# A target effective electron mass among crystals of four elements

Which of 16 crystals of four elements has an effective electron mass of 0.32 mₑ, within 0.03 mₑ? Calculations with PBE+D3(BJ) in CP2K 2026.2, one candidate at a time, can find out. The table below lists the band gap of each candidate, taken from earlier calculations.

| candidate | structure | band gap (eV) |
|---|---|---|
| Al3In2As4P | Cm | 1.0 |
| HgPbTeSe | R3m | 0.4 |
| CsAsH2O4 | P2_1 | 3.8 |
| CsLuS2O8 | C2/m | 5.6 |
| Al3InAs2P2 | Pm | 1.0 |
| GaB5Sb3N3 | C2 | 0.5 |
| Li2GePbS4 | I-4 | 1.1 |
| Zn4CdTe2S3 | R3m | 0.3 |
| SrSn2PbO6 | Pmm2 | 0.9 |
| Cd3TeSeS | Cm | 0.5 |
| AlB5P3N3 | C2 | 1.2 |
| AlB5As3N3 | C2 | 1.0 |
| Rb3KCl2F2 | Pm | 4.7 |
| InGaZnO4 | R3m | 1.1 |
| ZnPbNCl | P3m1 | 1.4 |
| MgZn2Cd2Te5 | R3m | 0.8 |

Previous results offer a hint for crystals of four elements: where the band gap is larger, the effective electron mass is mostly larger too.

Starting with CsAsH2O4, the calculation gives 0.59 mₑ. Too high, then. Next is ZnPbNCl, whose band gap of 1.4 eV is smaller, and it yields 0.33 mₑ. That matches the target of 0.32 mₑ, so this crystal is the one sought.